## Control of the biaxial strain in the (0001) plane to set the band gap of Si6SnC7 (R3m)

Objective: the biaxial strain in the (0001) plane at which Si6SnC7 (R3m) has a band gap of 1.24 eV, to within 0.02 eV. Method: r2SCAN as implemented in VASP. Calculations are available only at the following settings: 0, +1, +2 and +3 %.

Starting at +1 %, the calculation returns 1.10 eV. This is below the target. A second run at +2 % establishes the direction and gives 1.21 eV. The last step moved toward the target but not far enough. The next run, at +3 %, gives 1.30 eV. The search terminates with no qualifying setting. Between the neighbouring settings +2 % and +3 % the result crosses the target of 1.24 eV, but both values miss it by more than the tolerance. +2 % comes closest with 1.21 eV, and linear interpolation locates the target at roughly +2.3 %.